Calculations with PBEsol in the unnamed plane-wave code were used to find at which share of N replaced by P the bulk modulus of WN2 (P-6m2) came to 154.7 GPa, within 10.0 GPa. Only the settings 0, 25, 50, 75 and 100 % were open to calculation.

The first run, at 75 %, gave 196.1 GPa. The result was too high, and by itself it could not show the direction to take. A run at 25 % followed and gave 299.4 GPa. The straight line through the two most recent results crossed the target near 95 %. At 100 %, the nearest available setting, the result was 160.7 GPa. With this value inside the tolerance, the search was complete after three runs.